Finding a crystal with a given band gap among crystals of space group I-4

Among 11 crystals of space group I-4, we looked for one with a band gap of 1.3 eV, allowing 0.1 eV, and evaluated the candidates one by one with HSE06 in VASP 6.6.1. Before the calculations, the structures were relaxed with a different method, PBEsol. The table gives the known mean atomic mass of every candidate.

| candidate | mean atomic mass (u) |
|---|---|
| BaMgWMoO8 | 47.45 |
| BaCdWMoO8 | 54.79 |
| HfSi5N8 | 30.78 |
| NaLiGa2Te4 | 84.97 |
| BaSrWMoO8 | 52.73 |
| ScHf2TaO8 | 59.24 |
| BaCaWMoO8 | 48.77 |
| ZnHgSnSe4 | 100.08 |
| NaAuRe2O8 | 60.03 |
| ZnCu2GeS4 | 49.17 |
| GaInTe5 | 117.51 |

Since crystals of space group I-4 with a higher mean atomic mass have mostly shown a smaller band gap in earlier results, the candidates are chosen with this in mind.

A first calculation for ZnCu2GeS4 yields a band gap of 1.9 eV.

The value is above the target, and the next candidate therefore has a higher mean atomic mass. For ScHf2TaO8, with 59.24 u, the result is 5.3 eV.

Against the rule of thumb, ScHf2TaO8 took the value further from the target, which shows that the mean atomic mass alone does not decide the outcome. The search went on. Since the result is too high, we chose GaInTe5, whose mean atomic mass is higher at 117.51 u, and obtained 1.4 eV.

The result falls within the tolerance, so this is the crystal the search was looking for.